The task is to find the share of Ga replaced by In that gives GaS (R-3m) a band gap of 1.27 eV, to within 0.03 eV. The runs use r2SCAN+D3(BJ) in VASP. Calculations are available only at the following settings: 0, 25, 50, 75 and 100 %.

A first calculation at 50 % yields 1.58 eV. This is too high, and one run does not show which way to go. A second run at 25 % gives 1.74 eV. From the last two runs, a linear estimate gives about 98 %. The closest available setting, 100 %, yields 1.20 eV. With the target between the values at 50 % and 100 %, the setting 75 % is tried. It yields 1.28 eV. The search is complete, since the result now meets the target of 1.27 eV within the tolerance. It used four runs. Between the runs, an interpolation places 1.27 eV at about 78.1 %.